To establish the pressure that gives AsTe3H (R-3) a mean nearest-neighbour distance of 2.360 Å (tolerance 0.001 Å), a series of PBE+D3(BJ) calculations was performed with VASP 6.6.1. Runs are available at 0, 0.5, 1 and 2 GPa and at no other settings.

At 0 GPa, the initial run gave a value of 2.387 Å.

It is known that pressure usually brings the atoms closer together. With the current value too high, the search moved to 0.5 GPa, where the result was 2.380 Å.

A straight line through the last two points reaches the target at about 1.93 GPa. The nearest available setting is 2 GPa, which gave 2.360 Å.

The result is within the tolerance, and no further runs were needed. In total the search took three runs.

All of the runs discussed so far are collected in the following table, in the sequence in which they were performed.

| pressure (GPa) | mean nearest-neighbour distance (Å) |
|---|---|
| 0 | 2.387 |
| 0.5 | 2.380 |
| 2 | 2.360 |